Candidate search for a given minimum direct gap among crystals that contain aluminium

Target: a minimum direct gap of 2.435 eV, within 0.070 eV, among 10 crystals that contain aluminium. Candidates are calculated one at a time with revTPSS in VASP. Geometry relaxation was done separately, with PBEsol.

Candidates, with mean atomic mass as already known:

```
candidate,structure,mean atomic mass (u)
AlGaIn4P6,P3m1,62
YAlGa2N4,Pm,39
AlAs,wurtzite,51
Al2Ga2B3As7,I-4m2,54
Y2ScAlO6,P4/mmm,35
Y2AlGaN4,R3m,41
AlIn2N3,Imm2,50
ScAl2InN4,I-4,34
Y2Sc3AlN6,Cm,35
InAlN2,P-4m2,42
```

For crystals that contain aluminium, earlier results indicate that minimum direct gaps mostly fall as mean atomic masses rise. Candidates are chosen accordingly.

Starting with Al2Ga2B3As7, the calculation gives 0.630 eV.

Below target. Y2ScAlO6, whose mean atomic mass is lower at 35 u, gives 2.426 eV.

This crystal matches the target of 2.435 eV. The search ends after two runs.